**Reaching a chosen volume per atom in ZnHgSe2 (R3m) by adjusting biaxial strain in the (0001) plane**

Our aim is to tune the biaxial strain in the (0001) plane until the volume per atom of ZnHgSe2 (R3m) equals 25.84 Å³ within 0.06 Å³, with every step computed using PBEsol in VASP 6.6.1. In answering it, we can draw only on calculations at -2, -1, 0, +1 and +2 %, the settings at which runs are possible.

We begin at 0 %, where the calculation yields 25.57 Å³.

The result up to this point is too low. It is known that stretching a crystal usually gives it more volume, so the setting has to be shifted accordingly, and with +1 % the calculation gives 25.88 Å³.

Since this is within the tolerance, no further runs are needed, and the search ends after two runs.